For ZnS (P6_3mc), the strain along [0001] under uniaxial stress is sought at which the uniaxial stress equals 0.876 GPa to within 0.200 GPa. The runs use PBE in GPAW 26.7.0. Calculations can be done at -1.5, -0.75, +0.75 and +1.5 % and at no other setting.

The first run, at −1.5 %, gives −1.727 GPa.

It is known that more stretching needs more tensile stress. With the current value too low, the search continues at −0.75 %, which yields −0.862 GPa.

By a linear estimate from the last two runs, the target lies at about +0.76 %. The next run is at +0.75 %, the nearest available setting, and gives 0.860 GPa.

This is within the tolerance, and the search ends.